At what biaxial strain in the (001) plane does the maximum zone-centre phonon frequency without LO shift of KNaTa2O6 (Amm2) reach 818.65 cm⁻¹, to within 9.00 cm⁻¹? Calculations with PBEsol in VASP 6.6.1 answer the question. The choice is limited, as the calculations can be carried out only at 0, +1.5, +3 and +4.5 %.

The opening run is made at 0 % and returns 875.18 cm⁻¹. The search began at an extreme setting, and the result came out too high. That leaves settings on one side only. Trying +3 % next gives 754.27 cm⁻¹. If the last two results are joined by a straight line, the target lies at about +1.4 %. The nearest setting available, +1.5 %, gives 812.86 cm⁻¹. With 812.86 cm⁻¹ at +1.5 %, the target is met, after three runs in all.